The question is which pressure gives TiTaRu2 (Heusler) a minimum optical phonon frequency of 85 cm⁻¹, within 1 cm⁻¹. It was answered by calculations with SevenNet-0 in SevenNet 0.13.0. Calculations are available only at the following settings: 0, 3, 6 and 12 GPa.

A first calculation at 12 GPa yields 98 cm⁻¹. The first run sat at one end of the available settings and its value came out too high. That leaves only the settings on one side, so the next run uses 3 GPa, which gives 77 cm⁻¹. A straight-line estimate through the last two runs lands at about 6.4 GPa. Since 6 GPa is the nearest available setting, that was run next, giving 85 cm⁻¹. The search is finished: the result lies within the tolerance, reached in three runs.